# A crystal with a given maximum zone-centre phonon frequency without LO shift among crystals that contain tungsten

The aim is to find, among 13 crystals that contain tungsten, one with a maximum zone-centre phonon frequency without LO shift of 796.47 cm⁻¹ ± 30.00 cm⁻¹. Candidates are calculated one by one with PET-MAD-S 1.6 in UPET 0.3.1.

The mean nearest-neighbour distance of each candidate is known from earlier calculations:

| candidate | mean nearest-neighbour distance (Å) |
|---|---|
| Nb3W2 (Fmmm) | 2.7583 |
| HfWO5 (Pmn2_1) | 1.8847 |
| Ta3WC2 (P3m1) | 2.1659 |
| WSi3C4 (P3m1) | 1.8938 |
| WGeTe8 (P422) | 2.8589 |
| W4Si5Ge3 (Cm) | 2.6065 |
| InRu2W (Heusler) | 2.7230 |
| RuWO4 (P-42_1m) | 1.9347 |
| WSiGe2O8 (Immm) | 1.8458 |
| HfW2MoN4 (P3m1) | 2.1874 |
| BaW2S6 (C2/m) | 2.4214 |
| K2TlWF6 (Fm-3m) | 2.3297 |
| IrW7 (Pm-3) | 2.5727 |

For crystals that contain tungsten, a larger mean nearest-neighbour distance mostly goes with a lower maximum zone-centre phonon frequency without LO shift. The choice of candidate follows this. A first calculation on WSi3C4 gives 860.69 cm⁻¹. Too high. Next is Ta3WC2, whose mean nearest-neighbour distance is larger at 2.1659 Å. The result is 643.85 cm⁻¹. The linear estimate for the mean nearest-neighbour distance is about 1.9744 Å. RuWO4 comes closest among the remaining candidates, at 1.9347 Å. Result: 793.78 cm⁻¹. This crystal matches the target. No further candidates are needed.